Here the question is which of 12 crystals that contain nitrogen gives an effective electron mass of 0.337 mₑ. A deviation of 0.010 mₑ is allowed. The effective electron mass is calculated candidate by candidate, using PBE in CP2K.

For each candidate, the minimum direct gap has already been calculated. The values are collected below.

```
candidate         minimum direct gap (eV)
Sc3InN4 (R-3m)                      1.654
Sc6AlInN8 (Pmmm)                    0.520
ScInN2 (P-4m2)                      1.813
LaHfNO2 (Pmma)                      1.240
ScGaInN3 (Imm2)                     1.151
SiGeSnN4 (Pm)                       1.655
Zr3Sn3N8 (P-6)                      0.974
HfSi5N8 (R-3m)                      1.901
HfSi2GeN4O2 (P1)                    3.389
CaMgZnN2 (P2/c)                     1.277
Sc4InN5 (R3m)                       1.803
SnCN2 (R-3m)                        1.726
```

For crystals that contain nitrogen, earlier results link two properties. When the minimum direct gap is larger, the effective electron mass is mostly larger. The search follows this trend.

First comes SnCN2. Its result is 0.503 mₑ.

The result is above the target. A crystal with a smaller minimum direct gap is needed. Zr3Sn3N8 has a minimum direct gap of 0.974 eV, and it gives 0.341 mₑ.

The search ends here. This crystal is the one sought.